Finding the biaxial strain in the (0001) plane at which GaAlAs2 (R3m) has a given mean nearest-neighbour distance

We want the mean nearest-neighbour distance of GaAlAs2 (R3m) to be 2.4479 Å, within 0.0009 Å. The question is which biaxial strain in the (0001) plane gives this. Calculations with GFN1-xTB in tblite answer it. The allowed settings are -1, 0, +1 and +2 %. We cannot run a calculation at any other setting.

We start at -1 %. The result is 2.4301 Å. The value so far is too low. We know that stretching a crystal usually moves its atoms apart. So the next setting is +1 %, on the side this points to. It gives 2.4439 Å. By a linear estimate, the target is reached at about +1.6 %. We take +2 %, the nearest setting. The run gives 2.4481 Å. This value is close enough to the target of 2.4479 Å. The search stops here.